### Which of the films that contain tin has the wanted work function

The aim is to find, among 12 films that contain tin, one with a work function of 3.1 eV, within 0.1 eV. Candidates are calculated one by one with PBE in VASP.

From earlier calculations, the mean nearest-neighbour distance is known for every candidate:

```
candidate          crystal structure                     film  mean nearest-neighbour distance (Å)
Ge4Sn3Pb(100)                      –  11 Å, Pb at the surface                               2.7639
SnPb2Sb3(100)                      –   9 Å, Pb at the surface                               3.0597
AlGaSn(001)                        –   9 Å, Sn at the surface                               2.8272
ZnPtSn2(10-10)                 P-3m1                   11.4 Å                               2.6683
Sn3Te2Se(11-20)                P-3m1                    6.7 Å                               3.0212
LiCuSn2(11-20)                 P-3m1                    6.4 Å                               2.6603
AuSn2(100)                      Pbca                    7.1 Å                               2.7649
NiCu2Sn(100)                    Ama2                    4.3 Å                               2.5494
La3Sn(111)                Cu3Au type                   11.7 Å                               3.4257
CdPt2Sn(11-20)                 P-6m2                    8.3 Å                               2.7087
HfCdAu2Sn2(11-20)                R3m                    6.9 Å                               2.8068
Ti3Sn(0001)                 P6_3/mmc                    9.5 Å                               2.8104
```

For films that contain tin, earlier results link a larger mean nearest-neighbour distance to a smaller work function in most cases, which helps pick the next candidate.

For Sn3Te2Se(11-20), the first candidate, the work function comes out as 4.2 eV.

The result exceeds the target, so a crystal with a larger mean nearest-neighbour distance follows. La3Sn(111), with 3.4257 Å, gives 3.1 eV.

A match. Search finished after two runs.